## Target maximum zone-centre phonon frequency without LO shift in crystals that contain platinum

Goal: find one of 11 crystals that contain platinum with a maximum zone-centre phonon frequency without LO shift of 234.86 cm⁻¹, within 6.00 cm⁻¹. Candidates are calculated one by one with MACE-MPA-0 in MACE.

Candidates and their known mean atomic mass:

| candidate | mean atomic mass (u) |
|---|---|
| Cu2AgPt (I-4m2) | 107.5 |
| AlPt2 (I4/mmm) | 139.0 |
| MnFe2Ni2Pt3 (Pmmm) | 108.7 |
| Co3Ni3PtW (P-4m2) | 91.5 |
| Ni6PtRuSi8 (Pm) | 54.6 |
| CoPtSi (P3m1) | 94.0 |
| Ni6Pt (C2/m) | 78.2 |
| PdPtRu2Si4 (Pm) | 77.0 |
| Fe2NiPt (R3m) | 91.4 |
| AlCu9Pt2 (P4/mmm) | 82.4 |
| Cu3Pt (Cu3Au type) | 96.4 |

Earlier results for crystals that contain platinum show that those with a higher mean atomic mass mostly have a lower maximum zone-centre phonon frequency without LO shift. This guides the choice.

First we calculate Cu3Pt. The maximum zone-centre phonon frequency without LO shift is 214.27 cm⁻¹. Below the target, so we move to a lower mean atomic mass. Fe2NiPt has 91.4 u and gives 240.84 cm⁻¹. The search is complete. This is the crystal it was looking for.